### Finding the thickness of a film with (110) faces that gives Si2N2O (Cmc2_1) a target electron affinity

Which thickness of a film with (110) faces brings the electron affinity of Si2N2O (Cmc2_1) to 3.427 eV, within 0.020 eV? PBEsol calculations in the unnamed plane-wave code give the answer. Runs are possible only at 4.7, 9.4, 14.1 and 18.8 Å.

The first run, at 14.1 Å, gives 3.008 eV.

The result is too low. To find the direction, a second run is made at 4.7 Å, which gives 3.432 eV.

That is close enough to the target of 3.427 eV, and the search stops after two runs.